This search goes through 13 crystals of space group P3m1 to find a Young's modulus of 82.2 GPa, within 8.0 GPa. One candidate is calculated at a time, using SevenNet-0 in SevenNet 0.13.0. Previous calculations provide the volume per atom for all candidates:

```json
[
  {"candidate": "MgMn5Se3S3", "volume per atom (Å³)": 24.48},
  {"candidate": "Al2InB3N6", "volume per atom (Å³)": 8.97},
  {"candidate": "Mg3TeS2", "volume per atom (Å³)": 26.51},
  {"candidate": "HfTa2CN2", "volume per atom (Å³)": 11.31},
  {"candidate": "Al3InC2O2", "volume per atom (Å³)": 12.83},
  {"candidate": "EuSnAsN", "volume per atom (Å³)": 23.38},
  {"candidate": "MgCoO2", "volume per atom (Å³)": 12.29},
  {"candidate": "Si5Ge6C", "volume per atom (Å³)": 20.31},
  {"candidate": "AlCoAg", "volume per atom (Å³)": 14.13},
  {"candidate": "GaIn2Sb3", "volume per atom (Å³)": 34.38},
  {"candidate": "ZnCdO2", "volume per atom (Å³)": 14.61},
  {"candidate": "Ta2VCN2", "volume per atom (Å³)": 10.65},
  {"candidate": "Al2In2Sb2PN", "volume per atom (Å³)": 25.40}
]
```

Previous results for crystals of space group P3m1 suggest a link: a larger volume per atom mostly comes with a lower Young's modulus. The choice of candidates follows this. The search starts with Al2In2Sb2PN, which gives 29.1 GPa. Too low. The search moves to a smaller volume per atom and takes Si5Ge6C (20.31 Å³). Its result is 83.1 GPa. That matches the target of 82.2 GPa, so this is the crystal sought. The search stops here.